Question: which of these 13 crystals of space group P-3m1 reaches a formation energy of −2.08 eV/atom, within 0.10 eV/atom? We answer it with SevenNet-0 in SevenNet, one candidate per run.

The table below lists the known mean atomic mass of each candidate.

```
candidate,mean atomic mass (u)
Sr3Sc2ZrO9,39.20
TiNb2C3,44.95
HfGeO4,52.52
AlNi3,50.77
CuPdSn2,101.85
Ba2ReGeO6,62.95
LaScAl2O6,33.38
Co2NiRu3,79.96
Hf2VCN2,74.66
Nb2GeO6,39.38
Sc2GaInO6,37.04
Al3Ni2,39.67
VMoC2,42.73
```

Which candidate comes next? For crystals of space group P-3m1, earlier results help. A higher mean atomic mass there mostly means a higher formation energy.

The search begins with Sr3Sc2ZrO9, which gives −2.95 eV/atom.

This falls short. We try AlNi3, with a higher mean atomic mass of 50.77 u. It gives −0.19 eV/atom.

A straight line through the last two results puts the target at a mean atomic mass of about 42.85 u. Of the crystals left, VMoC2 comes nearest, with 42.73 u. It gives −0.28 eV/atom.

The value is above the target. So the next crystal should have a lower mean atomic mass. Nb2GeO6 has 39.38 u, and it gives −2.07 eV/atom.

This value is close enough to −2.08 eV/atom. We have found our crystal.